Target: a lattice parameter c of 4.604 Å for CdO (P6_3/mmc), within 0.010 Å. Calculations with r2SCAN in the unnamed code search over share of Cd replaced by Zn. Only the settings 0, 16.7, 50, 83.3 and 100 % are available for runs.

At 16.7 %, the result is 4.726 Å. One run cannot tell which way lowers the value. A run at 83.3 % gives 4.554 Å. A straight line through the last two runs reaches the target at about 64 %. The nearest available setting, 50 %, gives 4.597 Å. That is close enough to 4.604 Å, within tolerance, so no further run is made.